# A wanted minimum direct gap among crystals that contain indium

Which of 14 crystals that contain indium has a minimum direct gap of 1.799 eV, within 0.100 eV? Candidates are calculated one by one with G0W0@PBEsol in VASP. All crystals were relaxed with PBEsol first.

Already at hand is the mean atomic mass of every candidate:

```json
[
  {"candidate": "Al2InSbAs2 (Imm2)", "mean atomic mass (u)": 73},
  {"candidate": "AlIn3P4 (P-43m)", "mean atomic mass (u)": 62},
  {"candidate": "AlInSbP (Pmm2)", "mean atomic mass (u)": 74},
  {"candidate": "InAlN2 (R3m)", "mean atomic mass (u)": 42},
  {"candidate": "AlGaIn2N4 (Pm)", "mean atomic mass (u)": 48},
  {"candidate": "AlGa2InP4 (P-4m2)", "mean atomic mass (u)": 51},
  {"candidate": "YInN2 (R-3m)", "mean atomic mass (u)": 58},
  {"candidate": "AlIn3O6 (R3)", "mean atomic mass (u)": 47},
  {"candidate": "ScInN2 (P-4m2)", "mean atomic mass (u)": 47},
  {"candidate": "ScInBN3 (P3m1)", "mean atomic mass (u)": 35},
  {"candidate": "Al2InSb2As (P3m1)", "mean atomic mass (u)": 81},
  {"candidate": "ScInN2 (R-3m)", "mean atomic mass (u)": 47},
  {"candidate": "AlGa2InAs4 (Pm)", "mean atomic mass (u)": 73},
  {"candidate": "ScGaInN3 (P3m1)", "mean atomic mass (u)": 45}
]
```

Earlier results for crystals that contain indium show that a higher mean atomic mass mostly goes with a smaller minimum direct gap. This guides the choice.

1. To begin, ScInBN3 was calculated. It gives 2.326 eV.
2. The last result is above the target, so the search moves to a higher mean atomic mass. ScGaInN3, with 45 u, gives 2.620 eV.
3. The result for ScGaInN3 moved away from the target, against the rule of thumb. Mean atomic mass is not all that counts. To bring the value down, the next candidate has a higher mean atomic mass: YInN2 (58 u). It returns 2.645 eV.
4. Mean atomic mass pointed one way, but the result for YInN2 went the other. The rule of thumb has limits. To bring the value down, the next candidate has a higher mean atomic mass: Al2InSbAs2 (73 u). It returns 1.178 eV.
5. A straight line through the last two results puts the target at a mean atomic mass of about 67 u. Closest among those left is AlIn3P4 (62 u), which gives 1.807 eV.

With this result, the crystal sought is identified.